# Determination of the biaxial strain in the (001) plane that gives KNaCo4Se4 (C2/m) a specified volume per atom

The objective is a volume per atom of 18.871 Å³ for KNaCo4Se4 (C2/m), to within 0.040 Å³, by adjusting the biaxial strain in the (001) plane. Each run is a PBE calculation in VASP. Only the following settings can be evaluated: -1.5, -0.75, 0, +0.75 and +1.5 %.

The starting point is 0 %. The result there is 19.229 Å³.

The value so far is too high. Since stretching a crystal usually gives it more volume, the next run uses −0.75 %, which gives 19.042 Å³.

The linear estimate based on the last two runs is approximately −1.44 %. The closest setting that can be used is −1.5 %, and it yields 18.846 Å³.

This meets the tolerance, and the search is complete after three runs.